Among 14 crystals that contain nitrogen, the search looks for a maximum zone-centre phonon frequency without LO shift of 541.36 cm⁻¹, within 20.00 cm⁻¹. Each candidate is calculated in turn with PET-OMAD-S in UPET.

For each candidate, the mean nearest-neighbour distance from earlier calculations is as follows.

| candidate | structure | mean nearest-neighbour distance (Å) |
|---|---|---|
| YScIn2N4 | Pm | 2.2979 |
| AlIn4N5 | R3m | 2.0733 |
| Zr2HfTi3N6 | C2/m | 2.1825 |
| Mg2SiSnN4 | I-4 | 1.8863 |
| Ta2WMoN4 | P3m1 | 2.1658 |
| Sc2BN3 | C2/m | 1.8890 |
| Sr6BiPN2 | Fm-3m | 2.7540 |
| TaNb2N3 | R32 | 2.2118 |
| RbN2 | I4/mmm | 1.7281 |
| Al2GaInN4 | P3m1 | 1.9308 |
| Hf5Nb3N8 | P2/m | 2.1948 |
| Zr3Ti3C2N4 | Pmm2 | 2.1687 |
| Zr3Hf3N4 | C2/m | 2.2477 |
| HfW2Mo3N6 | P-3m1 | 2.1655 |

Guide for crystals that contain nitrogen, from earlier results: a larger mean nearest-neighbour distance mostly comes with a lower maximum zone-centre phonon frequency without LO shift.

For Mg2SiSnN4, the first candidate, the result is 755.39 cm⁻¹. That is too high, so a crystal with a larger mean nearest-neighbour distance is next: AlIn4N5, at 2.0733 Å. It gives 736.98 cm⁻¹. The result exceeds the target, so the search moves to a larger mean nearest-neighbour distance: Hf5Nb3N8 (2.1948 Å) yields 592.97 cm⁻¹. A linear estimate gives a mean nearest-neighbour distance of about 2.2383 Å. The closest remaining candidate is Zr3Hf3N4, at 2.2477 Å, with 534.82 cm⁻¹. Zr3Hf3N4 meets the target with 534.82 cm⁻¹, after four runs.